We want the minimum optical phonon frequency of LiC (Immm) to come to 300 cm⁻¹, give or take 1 cm⁻¹, by changing the pressure. Each run is a calculation with PBEsol in GPAW. Only the following settings are available for runs: 0, 2, 4 and 8 GPa.

A first calculation at 0 GPa yields 291 cm⁻¹. An initial calculation at the limit of the range gave a value below the target. Only settings in one direction are therefore left, and 4 GPa follows with 306 cm⁻¹. The linear estimate from the last two runs is about 2.4 GPa. The nearest setting we can use is 2 GPa, and it yields 300 cm⁻¹. Since this is within the tolerance, the search is finished after three runs.